Calculations with PBE+D3(BJ) in VASP 6.6.1 are carried out at several settings of strain along [1-100] under uniaxial stress in order to determine where the uniaxial stress of Ga2In6Se5S3 (P3m1) reaches 1.7 GPa, within 0.2 GPa. Runs can be carried out at -3, -1.5, +1.5 and +3 % only.

A first calculation is carried out at -1.5 %. It gives -0.9 GPa. At this stage the result is too low. It is known that more stretching needs more tensile stress. The search therefore moves to +1.5 %, where the calculated value is 0.9 GPa. The straight line through the two latest results crosses the target at about +2.8 %. Accordingly, the next run is made at +3 %, the closest available setting. It gives 1.8 GPa. As this lies within the tolerance, the search terminates here.